Task: find the share of In replaced by Al at which In2O3 (R-3c) has a formation energy of −3.0853 eV/atom (tolerance 0.0800 eV/atom). Method: LDA, in VASP. Runs can be made only at 0, 25, 50, 75 and 100 %.

Run 1 (25 %): −2.2798 eV/atom.

The result exceeds the target. To find the direction, a second run is made at 75 %, giving −3.0508 eV/atom. This is within the tolerance, and the search ends.